### Selection of a crystal by minimum optical phonon frequency from crystals that contain phosphorus

Among 13 crystals that contain phosphorus, one with a minimum optical phonon frequency of 40 cm⁻¹, within 4 cm⁻¹, was sought. Candidates were calculated one after another with MACE-MPA-0 in MACE. Known values of the mean atomic mass for the candidates were as follows.

| candidate | structure | mean atomic mass (u) |
|---|---|---|
| Ta3Nb2P5 | Cm | 88.4 |
| CoMoP2 | P-3m1 | 54.2 |
| ZnGeAsP | P3m1 | 61.0 |
| AlGa7As7P | Cm | 66.9 |
| Al6As3P2N | P31m | 38.6 |
| Al2Ga2Sb3P | R3m | 73.7 |
| Ga3BP2N2 | P-4m2 | 38.7 |
| AlIn2Sb2P | I-4m2 | 88.5 |
| AlGaTlP3 | P3m1 | 65.7 |
| In6As4PN | Pm | 86.1 |
| AlB5As2P4 | Cm | 29.6 |
| Zr2Hf4P5C | Cm | 88.6 |
| La2CuP2Se | P-6m2 | 80.4 |

The choice of candidates followed a trend seen in earlier results for crystals that contain phosphorus: where the mean atomic mass was higher, the minimum optical phonon frequency was mostly lower.

For AlGa7As7P, the first candidate, the result was 51 cm⁻¹.

Since the value exceeded the target, Al2Ga2Sb3P was chosen for its higher mean atomic mass of 73.7 u. Its result was 42 cm⁻¹.

This crystal met the target, so the search stopped here.